## Matching a target maximum atomic spin moment within crystals that contain chromium

Goal: among 9 crystals that contain chromium, find one whose maximum atomic spin moment is 2.11 μB, allowing 0.03 μB either way. We run PBE in Quantum ESPRESSO for one candidate at a time.

From previous calculations, we already know the volume per atom of every candidate. They are listed below.

```
candidate,structure,volume per atom (Å³)
Ba2MnCrO6,P4/mmm,12.364
Cr2SiO4,Fddd,11.323
TiCrO3,R32,10.147
Zr2CrN3,I4/mmm,11.373
NaCrSe2,C2/m,21.026
TiCrO3,R3c,10.098
CrSi,zinc blende,20.504
CrCuGe2O6,R3,10.163
Ta5CrC6,Cmmm,10.945
```

Earlier results for crystals that contain chromium show that those with a larger volume per atom mostly have a larger maximum atomic spin moment. We use that to pick the next candidate.

Our first calculation is for Ba2MnCrO6. The result is 2.73 μB.

To bring the value down, we choose a crystal with a smaller volume per atom, namely TiCrO3 (R3c) (10.098 Å³). The result is 2.02 μB.

A linear estimate from the last two results points to a volume per atom of roughly 10.385 Å³. The closest remaining candidate is CrCuGe2O6, at 10.163 Å³, which gives 2.43 μB.

That is too high, so we pick a crystal with a smaller volume per atom next: TiCrO3 (R32), whose volume per atom is 10.147 Å³. It gives 2.10 μB.

So this crystal matches within the tolerance, and the search stops here.